**Finding the pressure that gives Cd2Bi (P6_3/mmc) a set volume per atom**

Unnamed-code calculations with PBE guide the search. The target is a volume per atom of 25.47 Å³ for Cd2Bi (P6_3/mmc), within 0.10 Å³. We vary the pressure. The runs exist for 0, 1.5, 3 and 6 GPa, and for no other settings.

The first run, at 0 GPa, gives 27.11 Å³.

Our current result is too high. Because pressure lowers the volume per atom, we choose 1.5 GPa next. That run gives 26.24 Å³.

The linear estimate from the last two runs is about 2.8 GPa. The nearest setting we can use is 3 GPa. The result is 25.52 Å³.

This meets the target of 25.47 Å³. The search ends.